# Selecting from crystals that contain zinc by shear modulus

The goal is a shear modulus of 23.38 GPa, within 0.70 GPa. We test 10 crystals that contain zinc one by one, using Stillinger-Weber in LAMMPS.

For each candidate, the volume per atom is known from earlier calculations. The values are as follows.

```
candidate           volume per atom (Å³)
ZnCd3SeS3 (Amm2)                   24.29
ZnHg2Te2S (P3m1)                   28.76
Zn3TeS2 (I-4m2)                    22.81
Zn3HgTe4 (P6_3mc)                  29.62
Zn2Cd2Se3S (Fmm2)                  24.38
Zn3CdTe2SeS (P3m1)                 25.89
Zn3Hg3TeSe5 (P31m)                 26.28
ZnCdSeS (Pmm2)                     23.75
Zn4CdTeSe4 (Imm2)                  24.82
Zn2Cd2Te3Se (Fmm2)                 29.46
```

The choice follows a trend from earlier results for crystals that contain zinc: where the volume per atom is larger, the shear modulus is mostly lower.

A first calculation, for ZnCdSeS, gives 36.44 GPa. Too high, so a crystal with a larger volume per atom is tried: ZnHg2Te2S, at 28.76 Å³, which gives 17.62 GPa. Since the value is too low, we try Zn3Hg3TeSe5. Its volume per atom of 26.28 Å³ is smaller. The result is 23.88 GPa. The result is close enough to 23.38 GPa, so this is the crystal looked for.